## Which strain along [11-20] under uniaxial stress gives MoSeS (P-3m1) the wanted volume per atom

Using VASP 6.6.1 with r2SCAN+D3(BJ), runs for MoSeS (P-3m1) at different values of strain along [11-20] under uniaxial stress are made until the volume per atom comes within 0.010 Å³ of 19.076 Å³. Available settings for the runs: -1.5, -1, -0.5 and 0 %, and no others.

Run 1, at 0 %, comes out at 19.115 Å³. Result too high at this point. It is known that stretching a crystal usually gives it more volume. Following that, -1 % was tried and gave 18.997 Å³. Fitting a straight line to the last pair of runs points to about -0.33 %. At -0.5 %, the nearest setting on offer, the result is 19.055 Å³. Neither -0.5 % nor 0 % comes within tolerance of the target, although the two neighbours bracket 19.076 Å³. Of the two, -0.5 % is closer, at 19.055 Å³. By linear interpolation the target would sit at about -0.32 %.